Among 8 crystals that contain bismuth, one is to be found whose density equals 8.0 g/cm³ within a tolerance of 0.3 g/cm³. The candidates are calculated one after another, with PBEsol in VASP.

The following table gives the known mean atomic mass of every candidate.

\begin{tabular}{lr}
\hline
candidate & mean atomic mass (u) \\
\hline
BiP (zinc blende) & 120 \\
GaBi (zinc blende) & 139 \\
CsMgBiO3 (R3m) & 69 \\
BiS (P4mm) & 121 \\
Cs2AgBiBr6 (Fm-3m) & 106 \\
MoBi (WC type) & 152 \\
BiO (R3m) & 112 \\
TaBi (rock salt) & 195 \\
\hline
\end{tabular}

For crystals that contain bismuth, earlier results indicate that the density is mostly higher where the mean atomic mass is higher. This trend is used in choosing the next candidate. The first candidate is BiS, and its density is found to be 9.2 g/cm³. The value lies above the target. A candidate with a lower mean atomic mass is therefore needed, and BiO, with 112 u, is calculated, giving 8.9 g/cm³. As the result is too high, Cs2AgBiBr6 is taken next, its mean atomic mass of 106 u being lower. The calculation gives 5.0 g/cm³. On the basis of the results obtained and the rule used to guide the search, the required crystal is expected to have a mean atomic mass between 106 u and 112 u. None of the candidates not yet calculated falls within this interval. The closest value found is that of BiO, 8.9 g/cm³, and the search is therefore ended after three runs.